Using r2SCAN0 in the unnamed code, I calculate the volume per atom of 13 crystals of four elements one by one until one comes to 25.5 Å³, within 0.8 Å³. Below is the mean atomic mass of all candidates, known before the search.

| candidate | mean atomic mass (u) |
|---|---|
| MgCdTeS (Cm) | 74 |
| Mg2Cd2TeS3 (Cm) | 62 |
| Ca3NbVO8 (Cm) | 30 |
| Al2GaAg3Se6 (C2) | 77 |
| LaYV2O8 (I-4) | 38 |
| Ti2PdPtGe2 (P-4m2) | 90 |
| Ca2TiPtO6 (I4/m) | 42 |
| Mg2Cd2Te3S (Cm) | 86 |
| Ga3AuAs2Se2 (P-4m2) | 89 |
| Sr2TiPtO6 (I4/m) | 51 |
| Ga3CuAs2Se2 (P-4m2) | 73 |
| GaAgHg2Te4 (I-42m) | 136 |
| Zn2GaAgTe4 (I-42m) | 102 |

Among crystals of four elements, earlier results show that a higher mean atomic mass mostly comes with a larger volume per atom. So I use the mean atomic mass to decide which candidate to try.

For Mg2Cd2Te3S, the first candidate, I get a volume per atom of 31.1 Å³. I need a lower value, so I go to a crystal with a lower mean atomic mass. For Mg2Cd2TeS3, with 62 u, I get 26.0 Å³. This is the crystal I was after, which ends the search.